The target was a transverse speed of sound of 2.482 km/s, within 0.070 km/s, among 8 crystals of three elements. Each candidate was calculated separately with PET-OMat-S in UPET. Before the search, the volume per atom of each candidate was known from earlier calculations. The values were these.

| candidate | structure | volume per atom (Å³) |
|---|---|---|
| HfZnN2 | I4_1/amd | 11.6 |
| W3Si4Ge2 | Cm | 14.2 |
| TaW4Mo3 | Pm | 16.5 |
| La4BiSb3 | Pm-3m | 35.6 |
| ZnWSe4 | Pnc2 | 22.1 |
| LiTaO3 | cubic perovskite | 12.4 |
| GdAlCu | P6_3/mmc | 20.3 |
| Ni2RhRu | P3m1 | 12.6 |

In earlier results for crystals of three elements, those with a larger volume per atom had mostly shown a lower transverse speed of sound. The candidates were selected on this basis.

1. The first candidate was LiTaO3, with a transverse speed of sound of 4.033 km/s.
2. The result exceeded the target, and ZnWSe4, whose volume per atom was 22.1 Å³, was chosen for its larger volume per atom. It gave 1.885 km/s.
3. A linear estimate through the last two results suggested a volume per atom near 19.4 Å³. The nearest remaining candidate, GdAlCu at 20.3 Å³, yielded 2.168 km/s.
4. A straight line through the last two results put the target at a volume per atom of about 18.3 Å³. Of the remaining candidates, TaW4Mo3 (16.5 Å³) came nearest and gave 2.452 km/s.

This crystal was the one sought, and no further candidates were examined.